**Screening crystals that contain germanium for a target mean nearest-neighbour distance**

There are 16 crystals that contain germanium. We need one with a mean nearest-neighbour distance of 1.758 Å within 0.030 Å. Each candidate is run separately with PBEsol in VASP.

The mean atomic mass of each candidate is already known:

| candidate | mean atomic mass (u) |
|---|---|
| Ir4SiGe (P-6m2) | 144.93 |
| Ge2Bi2S5 (Cm) | 80.39 |
| Si4Ge2PbC3 (I-4m2) | 50.08 |
| CrGeTe2 (Pnnm) | 94.96 |
| MgZn3Si2Ge2O12 (P1) | 30.69 |
| Mg3In2GeO8 (Cm) | 35.94 |
| Hf2GeO6 (C222) | 58.40 |
| Si6GeSn5N16 (P1) | 37.81 |
| Mn2CoAuGe2 (P-6m2) | 85.17 |
| ZrNiGe (Pnma) | 74.18 |
| CoPd3SiGe3 (Pm) | 78.02 |
| SiGeO4 (C2/c) | 27.45 |
| TiGeO4 (P312) | 30.75 |
| Cd2Ge2BiAs2P (C2) | 94.98 |
| Si11Ge (Cm) | 31.80 |
| Ti2W2SiGe (P4mm) | 94.02 |

Earlier results on crystals that contain germanium are used here. In that group, the mean nearest-neighbour distance is mostly larger where the mean atomic mass is higher. We start with Si4Ge2PbC3. Result: 2.078 Å. Too high. Next is a crystal with a lower mean atomic mass: MgZn3Si2Ge2O12, at 30.69 u. It gives 1.750 Å. That matches the target of 1.758 Å. This is the crystal sought.